## Mean nearest-neighbour distance as the selection criterion among crystals that contain silicon

The aim was to find which of 14 crystals that contain silicon had a mean nearest-neighbour distance of 2.322 Å, within 0.030 Å. The mean nearest-neighbour distance was calculated for one candidate at a time with PBE in CP2K 2026.2.

Known values of the mean atomic mass for the candidates were as follows.

| candidate | mean atomic mass (u) |
|---|---|
| SiSnC2 (Cm) | 42.70 |
| SiSnC2 (I-42d) | 42.70 |
| ZrHf2SiO8 (Pmm2) | 50.36 |
| HfSiGe2 (R3m) | 87.96 |
| Co2SiGe (Pmn2_1) | 54.65 |
| TaNbSiC (Pmm2) | 78.49 |
| Si2GeCO8 (P3) | 22.40 |
| BaPtSi (P2_13) | 120.17 |
| VWSi2 (Pmm2) | 72.74 |
| Ta3Ni3SiGe2 (P-6) | 99.14 |
| Co4SiGe (P-6m2) | 56.07 |
| CaGa3Si (I4mm) | 55.47 |
| PtIr3Si3Ge (Pm) | 116.08 |
| HfSi2GeO8 (C222) | 36.27 |

Earlier results for crystals that contain silicon showed that those with a higher mean atomic mass mostly had a larger mean nearest-neighbour distance. This trend guided the choice of candidates.

The search began with CaGa3Si, which gave 2.683 Å. Too high. A lower mean atomic mass was sought, and HfSi2GeO8, at 36.27 u, gave 1.832 Å. A straight line through the two latest results set the target near a mean atomic mass of 47.33 u, so ZrHf2SiO8, at 50.36 u, was calculated next. It gave 1.982 Å. The result lay below the target. The next candidate, Co2SiGe, had a higher mean atomic mass (54.65 u) and gave 2.310 Å. Target met by Co2SiGe: 2.310 Å, after four runs.